La2Ti2O7 (Fd-3m): solving for the share of Ti replaced by Hf at a wanted formation energy

The aim is the share of Ti replaced by Hf at which La2Ti2O7 (Fd-3m) has a formation energy of −3.5312 eV/atom (tolerance 0.0100 eV/atom). Runs were done with PW91 in SIESTA 5.4.2. Only 0, 25, 50, 75 and 100 % can be run, and nothing in between.

I began at 75 % and got −3.5903 eV/atom.

That is too low, and one run does not show which direction helps, so I ran 50 % as well: −3.5247 eV/atom.

That is within the tolerance of the target, so the search stops here after two runs.